We have 10 crystals that contain tungsten and want one whose mean nearest-neighbour distance is 1.5280 Å, give or take 0.0400 Å. The mean nearest-neighbour distance is calculated with PET-OMAD-S in UPET 0.3.1, one candidate at a time.

Each candidate's mean atomic mass is known in advance, and the list is below.

```
candidate     structure  mean atomic mass (u)
Ru3WO8              R-3                  51.3
W2MoO9           P4/mmm                  50.6
WC               P6_3mc                  97.9
W4MoN5            P-6m2                  90.1
Ta2NbW3            Cmmm                 167.7
NbW2CN2           P-6m2                  83.4
MgWH2O5             P-1                  32.2
W3H8               Cmmm                  50.9
TiWSn4             Fdd2                 117.8
TaWMo2Si4Ge4       Imm2                  80.0
```

In earlier results for crystals that contain tungsten, those with a higher mean atomic mass have tended to show a larger mean nearest-neighbour distance, and we use that to choose the next candidate.

1. First up is Ru3WO8, with a mean nearest-neighbour distance of 1.9607 Å.
2. To bring the value down to the target, we chose a crystal with a lower mean atomic mass, namely MgWH2O5 at 32.2 u. The result is 1.5442 Å.

This crystal meets the target of 1.5280 Å, which completes the search.